### On the strain along [0001] under uniaxial stress required for a prescribed volume per atom of Si3Sn (R3m)

This study seeks the strain along [0001] under uniaxial stress that brings the volume per atom of Si3Sn (R3m) to 25.24 Å³, within 0.05 Å³, by means of RPBE calculations with SIESTA. Calculations could be carried out only at -3, -1.5, 0, +1.5 and +3 %.

The first run, at +1.5 %, gives 24.96 Å³.

The value obtained so far is too low. Since stretching a crystal usually gives it more volume, the next run used +3 %, which gave 25.22 Å³.

The value thus meets the target of 25.24 Å³ within the stated tolerance, and the search ends here after two runs.